This section searches 12 crystals that contain copper for a mean nearest-neighbour distance of 2.1080 Å ± 0.0200 Å. Calculations use LDA in SIESTA, one candidate at a time.

Mean atomic mass of the candidates, known in advance:

| candidate | structure | mean atomic mass (u) |
|---|---|---|
| V13Cu3 | P4/mmm | 53.3 |
| NiCu3 | P-6m2 | 62.3 |
| CuPd2Sb | P3m1 | 99.5 |
| In2CuAuTe2Se2 | C2 | 112.9 |
| CuPd5Sn6 | P-3m1 | 109.0 |
| CuPbTeS | R3m | 107.6 |
| Al4CuIr | Pmmn | 60.6 |
| NiCu5Sn2 | Amm2 | 76.7 |
| AlCuAg | Imma | 66.1 |
| GaCu2BiO4 | P-3m1 | 58.7 |
| Cu2HgSiS4 | Pmn2_1 | 60.5 |
| Zn3Cu2Cl2O4 | I4/mmm | 41.6 |

Earlier results for crystals that contain copper show that those with a higher mean atomic mass mostly have a larger mean nearest-neighbour distance. This guides the choice of candidates. Al4CuIr is calculated first. Result: 2.4933 Å. The result exceeds the target. The next choice, Zn3Cu2Cl2O4, has a lower mean atomic mass of 41.6 u and gives 2.1005 Å. Search complete: this crystal meets 2.1080 Å.